We look for the strain along [100] under uniaxial stress that gives CuBiS2 (Pnma) a transverse strain of -0.383 %, within 0.080 %, using PBE calculations in VASP 6.6.1. Keep in mind that calculations are possible at -3, -1.5, +1.5 and +3 % only.

The search begins at -1.5 %, which gives 0.399 %. So far the result is too high, and it is known that a crystal that is stretched in one direction usually shrinks across it. The search therefore continues with +3 % and obtains -0.752 %. A straight line through the last two runs reaches the target at about +1.6 %. The nearest available setting is +1.5 %, which gives -0.394 %. That is close enough to -0.383 % to lie within the tolerance, so the search stops after three runs.